Which of 12 point defects in crystals that contain nitrogen has a defect formation energy of 1.6 eV, within 0.3 eV? To answer this, the defect formation energy is calculated for one candidate at a time with PBE in Quantum ESPRESSO. Earlier calculations give the maximum shift of a host atom of each candidate, as listed below.

| candidate | crystal structure | defect | max. shift of a host atom (Å) |
|---|---|---|---|
| B4PN3 | P-43m | P-on-N antisite, cell of 64 atoms | 0.23 |
| CrN | I4/mmm | N vacancy, cell of 31 atoms | 0.02 |
| Ta2Mo2CN3 | P3m1 | Mo-on-Ta antisite (next to 6 N), cell of 32 atoms | 0.08 |
| ScN | rock salt | N vacancy, cell of 53 atoms | 0.08 |
| Mg2SiGeN4 | Pc | N vacancy (site 4 of 4), cell of 31 atoms | 0.14 |
| Li16Nb2N8O | R-3 | N vacancy (site 1 of 2), cell of 26 atoms | 0.28 |
| Ga3InN4 | Pm | N vacancy (site 4 of 4), cell of 31 atoms | 0.22 |
| Ga3AlN4 | P-43m | Ga vacancy, cell of 31 atoms | 0.19 |
| YSc2InN4 | R3m | Sc-on-Y antisite, cell of 32 atoms | 0.07 |
| AlN | zinc blende | Al vacancy, cell of 53 atoms | 0.22 |
| WMoN2 | P6_3/mmc | H interstitial, cell of 33 atoms | 0.09 |
| VMoN2 | P-3m1 | N vacancy, cell of 35 atoms | 0.09 |

Guided by earlier results for point defects in crystals that contain nitrogen, in which a larger maximum shift of a host atom mostly came with a higher defect formation energy, the search picks its candidates accordingly. The search starts with the P-on-N antisite in B4PN3, whose defect formation energy is found to be 2.4 eV. The value is above the target. Moving to a smaller maximum shift of a host atom, the search turns to the N vacancy in Ga3InN4 (0.22 Å), which gives 1.9 eV. With this value inside the tolerance, the search is complete after two runs.